Take 8 crystals that contain carbon. We look for a density of states near the Fermi level of 0.08 states/eV per atom, with a tolerance of 0.01 states/eV per atom. We calculate one crystal after another with r2SCAN in the unnamed code. One point on the geometry. The structures come from an earlier relaxation with rVV10.

One thing is known in advance: the mean atomic mass. This table gives it for each candidate.

| candidate | structure | mean atomic mass (u) |
|---|---|---|
| Si3GeSnC3 | P3m1 | 38.95 |
| Si3Sn2Pb2C3 | P3m1 | 77.21 |
| GeSn4C3 | P3m1 | 72.94 |
| Si2GeSnC2 | P3m1 | 45.26 |
| Nb3GeSnC3 | P3m1 | 63.26 |
| SiC | P-6m2 | 20.05 |
| TiGeSnC | R3m | 62.80 |
| SnGeSiC | R3m | 57.86 |

Among crystals that contain carbon, earlier results link the two properties. A higher mean atomic mass mostly comes with a higher density of states near the Fermi level. That guides the next choice.

We calculate Si3Sn2Pb2C3 first and get 0.34 states/eV per atom. The result is too high, so the next mean atomic mass should be lower. Si2GeSnC2 has 45.26 u. It gives 0.29 states/eV per atom. Too high. We move to SiC, whose mean atomic mass is lower at 20.05 u. That gives 0.08 states/eV per atom. This is close enough to 0.08 states/eV per atom. So this crystal is the one we wanted.